Among 14 crystals that contain tin, one with an effective electron mass of 0.408 mₑ (tolerance 0.020 mₑ) is sought. The effective electron mass is calculated candidate by candidate using revPBE in GPAW 26.7.0. The geometries come from an earlier relaxation with PBEsol. The candidates and their minimum direct gap, taken from earlier calculations, are shown below.

```
candidate,minimum direct gap (eV)
Ca2ZrSnO6 (Pmm2),3.0
SiSn3O8 (Immm),1.6
TiSiSn2O8 (I-4m2),2.1
Ba4ZrTiSn2O12 (I4/mmm),2.3
SiSn3O8 (R-3),1.5
Ba3SnS5 (I4/mcm),1.7
ZnSnO3 (R32),1.4
TiSnPb2O6 (I4mm),2.7
Cd2GeSnO6 (R3),0.8
Si4GeSnN8 (Pm),3.0
TiSnPb2O6 (P4mm),2.1
SnSiO4 (F-43m),3.0
Zn2GeSnO6 (R3),1.4
ZrSnPb2O6 (Pmm2),2.3
```

Candidates are picked using a trend seen in earlier results for crystals that contain tin, where a larger minimum direct gap mostly goes with a larger effective electron mass.

The search starts with ZrSnPb2O6, which gives 0.465 mₑ.

As the result is too high, the search moves to a smaller minimum direct gap, choosing TiSiSn2O8 (2.1 eV). This gives 0.428 mₑ.

This is the crystal that matches 0.408 mₑ, so the search finishes here.